Here is how I found the biaxial strain in the (001) plane at which CoNi2Si6 (Immm) has a density of 5.127 g/cm³, to within 0.006 g/cm³. All runs were done with LDA in VASP 6.6.1. Bear in mind that the calculations can be set up at -1.5, -1, -0.5 and 0 % and at no other settings.

The first run, at 0 %, gave 5.084 g/cm³. Since the value was too low and stretching a crystal usually lowers its density, the sensible next step was -1 %. It gave 5.147 g/cm³. From a linear estimate based on the last two runs, the target should lie near -0.68 %, so I went to the nearest available setting, -0.5 %, and got 5.116 g/cm³. No setting reached the target in the end. -1 % and -0.5 % are neighbours among the available settings, and 5.127 g/cm³ lies between their results, yet neither result falls within the tolerance. The closer of the two is -0.5 %, with 5.116 g/cm³, and a straight line between them reaches the target at about -0.68 %.

The runs I mentioned are gathered in the following table, in the same order as I ran them.

```
strain (%)  density (g/cm³)
0                     5.084
-1                    5.147
-0.5                  5.116
```